### Searching crystals that contain nickel for a target longitudinal speed of sound

Which of 14 crystals that contain nickel has a longitudinal speed of sound of 4.389 km/s, within 0.100 km/s? We calculate the longitudinal speed of sound one candidate at a time with PET-OMat-S in UPET 0.3.1. The candidates and their mean atomic mass, which is known in advance, are as follows.

| candidate | structure | mean atomic mass (u) |
|---|---|---|
| FeCoNi2 | I-4m2 | 58.04 |
| NiCuTeSe | R3m | 82.20 |
| FeCoNi2 | P-3m1 | 58.04 |
| Ni2CuIr | Pmmm | 93.29 |
| CoNiCu2 | P3m1 | 61.18 |
| NaLaNi4Si2 | P-6m2 | 56.61 |
| Al3NiRu | I4mm | 48.14 |
| Ni2SiGe | Pmm2 | 54.53 |
| ZrNiSi4 | R-3m | 43.71 |
| Al3NiCuRh | Amm2 | 51.02 |
| InNiAuSn | P3m1 | 122.30 |
| MnNi2Pd2Pt3 | Cmmm | 121.30 |
| Co2NiTe4 | spinel | 98.14 |
| MnNiPd2 | Pmm2 | 81.62 |

Among crystals that contain nickel, a higher mean atomic mass has mostly gone with a lower longitudinal speed of sound in earlier results, which helps us decide what to try.

For FeCoNi2 (I-4m2), the first candidate, we obtain 5.791 km/s.

Too high. We move to Co2NiTe4, whose mean atomic mass is higher at 98.14 u, and get 4.073 km/s.

A straight line through the last two results puts the target at a mean atomic mass of about 90.76 u. Of the crystals left, Ni2CuIr comes nearest, at 93.29 u, and gives 4.992 km/s.

After three runs, the search ends without a match. Judging by the results so far and the rule that guided the search, the crystal we want should have a mean atomic mass between 93.29 u and 98.14 u, but none of the untried candidates falls in that range. The closest result came from Co2NiTe4, at 4.073 km/s.